### Searching crystals of space group P3m1 that contain nitrogen for a target estimated Vickers hardness

Find one of 8 crystals of space group P3m1 that contain nitrogen whose estimated Vickers hardness is 15.26 GPa, within 0.30 GPa. You compute the candidates one after another using PET-OMat-S in UPET.

Earlier calculations give the volume per atom for every candidate. We collect these values in the following table.

<table>
<tr><th>candidate</th><th>volume per atom (Å³)</th></tr>
<tr><td>Ga3InAsN3</td><td>15.43</td></tr>
<tr><td>In8P3N5</td><td>19.56</td></tr>
<tr><td>AlIn2P2N</td><td>20.97</td></tr>
<tr><td>Al3GaB2N6</td><td>9.30</td></tr>
<tr><td>Ga3AsPN</td><td>18.62</td></tr>
<tr><td>GaB2PN2</td><td>9.87</td></tr>
<tr><td>Ga6PN5</td><td>13.01</td></tr>
<tr><td>Ga2InAsN2</td><td>16.83</td></tr>
</table>

We pick candidates with a simple rule that holds for crystals of space group P3m1 that contain nitrogen: a larger volume per atom usually comes with a lower estimated Vickers hardness.

1. Ga6PN5 comes first, with an estimated Vickers hardness of 12.37 GPa.
2. The value is too low. Next is Al3GaB2N6, whose volume per atom of 9.30 Å³ is smaller, and the result is 15.33 GPa.

That matches the target of 15.26 GPa, and the search ends after two runs.